Determination of the pressure at which K2Br3 (R-3c) reaches a target density

The question is at which pressure the density of K2Br3 (R-3c) equals 3.90 g/cm³, to within 0.05 g/cm³. It is answered by PBEsol calculations carried out in the unnamed code. Runs are available only at the following settings: 0, 2, 4, 6 and 8 GPa.

Run 1, at 0 GPa: 3.01 g/cm³.
Because pressure raises the density, and the value obtained so far is too low, the search moves to 4 GPa. This run gives 3.77 g/cm³.
The target has not yet been reached in the direction of the last step, so the setting is moved further, to 6 GPa. Result: 4.00 g/cm³.
4 GPa and 6 GPa are neighbouring settings, and the target of 3.90 g/cm³ lies between their results. Neither result is within the tolerance. The closer one is obtained with 6 GPa: 4.00 g/cm³. Linear interpolation between the two results reaches the target at about 5.1 GPa.